Dependence of the strain normal to the plane of TaAs (WC type) on biaxial strain in the (0001) plane

The aim is to find the biaxial strain in the (0001) plane for which TaAs (WC type) has a strain normal to the plane of -2.32 %, to within 0.20 %. Calculations with optB88-vdW, carried out in CP2K 2026.2, serve this purpose. For this purpose, computations are limited to the values -3, -1.5, +1.5 and +3 %.

At +1.5 %, the first run produces a value of -1.14 %. It is known that a crystal that is stretched in a plane usually gets thinner across it. As the value at this stage is too high, the search proceeds to +3 %, which gives -2.21 %. The value falls within the accepted tolerance, which brings the search to an end after two runs.